# Searching among crystals that contain strontium for a target minimum direct gap

We search 12 crystals that contain strontium for one whose minimum direct gap equals 1.393 eV within 0.100 eV. Each candidate requires a calculation with PBEsol, carried out in FLEUR. Before the present calculations, all structures were relaxed with HSE06. For all candidates, the mean atomic mass is known in advance:

\begin{tabular}{lrr}
\hline
candidate & structure & mean atomic mass (u) \\
\hline
SrO & rock salt & 51.81 \\
SrSiO3 & cubic perovskite & 32.74 \\
Ba4SrO5 & I4/m & 71.69 \\
SrO & zinc blende & 51.81 \\
Sr2PbO4 & I4/mmm & 63.78 \\
Sr2CuAuO4 & C2/m & 62.47 \\
BaSr3O4 & Pm-3m & 58.02 \\
SrPbO2 & P-3m1 & 81.70 \\
SrSnO3 & I4/mcm & 50.87 \\
SrCaF4 & P4/mmm & 33.95 \\
SrTiO3 & R-3c & 36.70 \\
SrTiO3 & I4/mcm & 36.70 \\
\hline
\end{tabular}

Earlier results for crystals that contain strontium show that those with a higher mean atomic mass mostly have a smaller minimum direct gap. This guides the choice of the next candidate.

We begin with BaSr3O4, which gives 2.380 eV. The result exceeds the target. The next candidate therefore has a higher mean atomic mass: Ba4SrO5 (71.69 u), which gives 2.059 eV. Too high. We move to a higher mean atomic mass and take SrPbO2, whose mean atomic mass is 81.70 u. The result is 0.944 eV. The search is therefore concluded without a crystal that meets the target of 1.393 eV. On the evidence collected and by the search rule, the mean atomic mass of the wanted crystal should lie between 71.69 u and 81.70 u. No candidate that has not yet been computed lies in this range. Of the crystals examined, SrPbO2 came closest, with 0.944 eV.